**Matching a Debye temperature specification within crystals that contain tellurium**

To find which of 9 crystals that contain tellurium reaches a Debye temperature of 147.91 K (within 4.00 K), candidates were run one by one with PW91 in SIESTA.

The mean atomic mass of every candidate is already known and is listed below.

| candidate | structure | mean atomic mass (u) |
|---|---|---|
| LiBiTe2 | R-3m | 117.8 |
| ZnCd2Te3 | I-4m2 | 112.2 |
| CdTe | zinc blende | 120.0 |
| Mg3TeSeS | P3m1 | 51.9 |
| HgTe | zinc blende | 164.1 |
| HgCdTe2 | P3m1 | 142.1 |
| Cd3TeSeS | P3m1 | 96.0 |
| AlGaAg2Te4 | I-4 | 102.9 |
| MgTe | rock salt | 76.0 |

As earlier results for crystals that contain tellurium show, a higher mean atomic mass usually means a lower Debye temperature. Candidates are chosen with this in mind. Run 1: Mg3TeSeS, with 248.78 K. The value is above target. A higher mean atomic mass should help, so LiBiTe2 (mean atomic mass 117.8 u) was run next and gives 184.26 K. Drawing a straight line through the last two points places the target near a mean atomic mass of 154.9 u. HgTe (164.1 u) is nearest among those left and gives 128.03 K. Linear estimate from the last two results: a mean atomic mass of about 147.7 u. The closest candidate left is HgCdTe2, at 142.1 u, which yields 145.24 K. Target of 147.91 K met. This crystal is the one the search was after.